This entry records a search for the share of Mg replaced by Zn at which Mg4SiSnO8 (F-43m) has a longitudinal speed of sound of 6.28 km/s, to within 0.05 km/s. All runs use PBEsol in the unnamed code. No settings other than 25, 50, 75 and 100 % could be computed in this series.

The series began at 25 %, with a result of 7.40 km/s. Because the first run was made at the extreme setting and its result was too high, the search can proceed in one direction only. The run at 50 % followed and gave 6.97 km/s. A linear estimate from the last two results places the target near 90 %. The run at 100 %, the closest setting available, gave 6.31 km/s. The target is thus met within the tolerance, and the search concludes.